**Search among crystals of space group R-3m for a target volume per atom**

It is to be determined which of 12 crystals of space group R-3m reaches a volume per atom of 11.0 Å³, with a tolerance of 0.5 Å³. The calculations are run one candidate at a time in VASP 6.6.1, with PBEsol. Known values of mean atomic mass for all candidates are given in the following table.

| candidate | mean atomic mass (u) |
|---|---|
| NaLi3Nb4N8 | 33.0 |
| Li3AgH4 | 16.6 |
| Al8Ge5B | 42.1 |
| Al4NiRu | 44.6 |
| LiInSe2 | 69.9 |
| La2GaAu4Sb | 157.1 |
| CeHf | 159.3 |
| Zr3Sn3N8 | 53.0 |
| Co3Ag2 | 78.5 |
| CsGa7 | 77.6 |
| Cs2O | 93.9 |
| GaBiN2 | 76.7 |

Earlier results for crystals of space group R-3m show that those with a higher mean atomic mass mostly have a larger volume per atom. This was used to guide the choice of candidates. A first calculation for LiInSe2 yields 21.1 Å³. Since the value is too high, a lower mean atomic mass is looked for. Li3AgH4 (16.6 u) is chosen and gives 8.6 Å³. The linear estimate from the last two results is a mean atomic mass of about 26.8 u. The remaining candidate nearest to that is NaLi3Nb4N8, at 33.0 u, and it gave 10.7 Å³. Since the result lies within the tolerance of the target, the search among the crystals is ended here, after three runs.